At which strain along [0001] under uniaxial stress does the minimum direct gap of Si3Ge (P3m1) reach 0.979 eV, within 0.006 eV? We answer this with calculations using SCAN in GPAW 26.7.0. For this question, the set of allowed settings is fixed: -1.5, -1, -0.5 and 0 %.

Run 1 is at 0 % and gives 1.017 eV.

The result of the first run, made at the edge of the range of settings, was above the target. This leaves settings on one side only. Of these, -1 % is run next, with the result 0.935 eV.

A linear estimate from the last two runs puts the target near -0.46 %. We use the closest available setting, -0.5 %. It gives 0.977 eV.

This is within the tolerance, so the search ends.